**Finding the biaxial strain in the (0001) plane at which TiNbAl2Ru4 (R-3m) reaches a target in-plane stress**

The biaxial strain in the (0001) plane is sought at which the in-plane stress of TiNbAl2Ru4 (R-3m) reaches -1.943 GPa, within 0.400 GPa. This is answered by calculations with r2SCAN in VASP. The runs are limited to -1, -0.5, +0.5 and +1 %.

A first run at -1 % gives -4.189 GPa. The present value is too low. The side to search is set by a known relation: more stretching needs more tensile stress. Accordingly +0.5 % is used. It yields 1.973 GPa. A straight line through the last two runs reaches the target at about -0.45 %. The nearest available setting is -0.5 %. It gives -2.052 GPa. The target of -1.943 GPa is therefore reached within the tolerance. The search stops here.

The runs are collected in the table below. They are given in the order in which they were carried out.

| strain (%) | in-plane stress (GPa) |
|---|---|
| -1 | -4.189 |
| 0.5 | 1.973 |
| -0.5 | -2.052 |